To find out which strain along [001] under uniaxial stress gives Al3InP4 (P-43m) a uniaxial stress of 0.75 GPa, within 0.08 GPa, we carry out a series of PBE+D3(BJ) calculations in SIESTA 5.4.2. Calculations are available only at the following settings: -1, -0.5, +0.5 and +1 %.

We begin at +0.5 % and obtain 0.38 GPa. The value so far is too low. Since more stretching needs more tensile stress, the next setting to try is +1 %, which gives 0.78 GPa. Since this agrees with 0.75 GPa within the tolerance, the search is complete after two runs. Exactly 0.75 GPa would correspond, by interpolation between the runs, to about +0.962 %.